### Search over biaxial strain in the (100) plane for a chosen density of TaNb3Se8 (P2/m)

For TaNb3Se8 (P2/m), the biaxial strain in the (100) plane is varied until the density reaches 6.629 g/cm³ within 0.007 g/cm³. Each run is a SevenNet-l3i5 calculation in SevenNet. At present, the runs are limited to 0, +0.5, +1 and +1.5 %.

A first calculation at +0.5 % yields 6.686 g/cm³.
So far the result is too high, and stretching a crystal usually lowers its density. This points to +1 % as the next setting. It gives 6.650 g/cm³.
The last two runs, joined by a straight line, point to about +1.29 %. The nearest setting available is +1.5 %, and it gives 6.615 g/cm³.
Although the target of 6.629 g/cm³ lies between the results for +1 % and +1.5 %, no available setting reaches it within the tolerance. These two settings are neighbours. The closest result belongs to +1.5 %, at 6.615 g/cm³, and interpolating linearly gives about +1.30 % for the target.